Selecting from crystals of space group P3m1 by density

The task is to find, among 14 crystals of space group P3m1, a crystal whose density is 10.05 g/cm³, to within 0.30 g/cm³. Each candidate is calculated in turn with PBE in GPAW 26.7.0. The table below gives the known mean atomic mass of each candidate.

```
candidate      mean atomic mass (u)
In3Au7Sn2Bi3                    173
MgZnCdSe3                        73
HfTa2NbGa2Co6                    94
In2Ag3Au3Sn                     140
ZnCdHg4Te4S2                    130
HfMoCN                           75
Ag3Au7Sn2Bi3                    171
TiCoNiSi6                        37
TiGeSnC                          63
Ta4NbVC2N4                       79
Al2CuIr                          77
GaInAsP                          73
Si12Sn3C                         44
Si2Pb3C3                         89
```

The choice is guided by earlier results for crystals of space group P3m1. In these, a higher mean atomic mass mostly comes with a higher density.

The first candidate is Si2Pb3C3, with a density of 7.73 g/cm³. That is too low, so the next candidate should have a higher mean atomic mass: ZnCdHg4Te4S2, at 130 u. It gives 6.72 g/cm³. With ZnCdHg4Te4S2, the value moved away from the target rather than towards it. The mean atomic mass alone does not decide the outcome, so the search goes on. As the value falls short of the target, a crystal with a higher mean atomic mass is chosen next. This is In3Au7Sn2Bi3, at 173 u, and the result is 11.33 g/cm³. Joining the last two results with a straight line points to a mean atomic mass near 161 u. The closest remaining candidate is Ag3Au7Sn2Bi3, at 171 u, which yields 11.94 g/cm³. The rule of thumb does not hold for Ag3Au7Sn2Bi3, whose result lies further from the target. Clearly more than the mean atomic mass counts here, and we continue. Since the result is too high, we choose a crystal with a lower mean atomic mass. This is In2Ag3Au3Sn, at 140 u. Its result is 9.99 g/cm³. With this result the search ends: this crystal is the one that was looked for.